In this example, the question is which of 15 crystals that contain tantalum has a density of 6.00 g/cm³, within 0.30 g/cm³. We calculate the density for one candidate at a time, using MACE-MPA-0 in MACE.

The following table shows the mean atomic mass of each candidate, known in advance.

| candidate | structure | mean atomic mass (u) |
|---|---|---|
| Ta2Nb3C2N3 | Amm2 | 70.7 |
| Zr2Ta3C5 | C2/m | 78.5 |
| K2TaNbO6 | P4mm | 44.8 |
| Ba2TaFeO6 | Fm-3m | 60.7 |
| TaNiSi4 | R-3m | 58.7 |
| Ta4NbCr3C4 | Pm | 85.1 |
| La3Y3TaNbSe14 | P1 | 93.8 |
| LiTaAlP3 | Ama2 | 51.3 |
| TaP | I4_1md | 106.0 |
| TaBi2PO8 | Cm | 63.2 |
| K4TaSbO6 | P3 | 46.3 |
| TaVSe5 | I4mm | 89.5 |
| K2TaBiO6 | Fm-3m | 56.4 |
| TaVSb2O10 | Cm | 45.4 |
| LaTaGe2O6 | C2/m | 56.1 |

Here a trend helps: among crystals that contain tantalum, a higher mean atomic mass mostly goes with a higher density, according to earlier results. This guides which candidate to try next. We begin with LiTaAlP3. Its calculated density is 4.21 g/cm³. That falls short, so the next candidate is TaBi2PO8, with a higher mean atomic mass of 63.2 u. Its result is 8.28 g/cm³. Next, we draw a straight line through the last two results. It meets the target near a mean atomic mass of 56.5 u, so we take K2TaBiO6, the closest remaining candidate at 56.4 u, and get 6.53 g/cm³. From the last two results, a linear estimate points to a mean atomic mass of roughly 54.3 u. We try LaTaGe2O6, whose mean atomic mass of 56.1 u is nearest, and obtain 6.18 g/cm³. This is the crystal we were looking for, so the search is finished.